The question is which of 16 crystals that contain aluminium has a Young's modulus of 229 GPa, within 10 GPa. The Young's modulus is calculated with PBEsol in Quantum ESPRESSO 7.5, one candidate at a time. The formation energy of every candidate is available from previous calculations, listed below.

<table>
<tr><th>candidate</th><th>formation energy (eV/atom)</th></tr>
<tr><td>LiAl2Pd (Heusler)</td><td>−0.65</td></tr>
<tr><td>AlGa2AsP2 (I-4m2)</td><td>−0.42</td></tr>
<tr><td>LaAl3Ag2 (P6/mmm)</td><td>−0.42</td></tr>
<tr><td>AlGaAg2O4 (P-3m1)</td><td>−1.65</td></tr>
<tr><td>Ti3AlB (Pm-3m)</td><td>−0.40</td></tr>
<tr><td>Al3CoNiRu (P4mm)</td><td>−0.63</td></tr>
<tr><td>Al2Se2S (Cm)</td><td>−0.87</td></tr>
<tr><td>YAl2InO6 (P-3m1)</td><td>−2.83</td></tr>
<tr><td>Al3Pt5 (Cmmm)</td><td>−0.91</td></tr>
<tr><td>Al2SbAs (R3m)</td><td>−0.24</td></tr>
<tr><td>HfAl3 (Cu3Au type)</td><td>−0.38</td></tr>
<tr><td>Al2GeSe (I-42d)</td><td>−0.31</td></tr>
<tr><td>Sc2AlInN4 (Cm)</td><td>−1.26</td></tr>
<tr><td>Al2InSbAs2 (I-4m2)</td><td>−0.23</td></tr>
<tr><td>MgAlInO4 (R3m)</td><td>−2.48</td></tr>
<tr><td>Sc2AlInN4 (I4/mmm)</td><td>−1.24</td></tr>
</table>

What helps in picking candidates is that, for crystals that contain aluminium, earlier results mostly pair a higher formation energy with a lower Young's modulus. Starting with LiAl2Pd, the result is 155 GPa. The result is below the target, so I moved to a crystal with a lower formation energy, namely Sc2AlInN4 (I4/mmm) (−1.24 eV/atom). That gives 351 GPa. Drawing a straight line through the last two points, the target sits near a formation energy of −0.87 eV/atom. The closest remaining crystal is Al2Se2S, at −0.87 eV/atom, which gives 50 GPa. To bring the value up, the next candidate needs a lower formation energy. That is Al3Pt5, with −0.91 eV/atom, which gives 223 GPa. So this crystal is the one, found after four runs.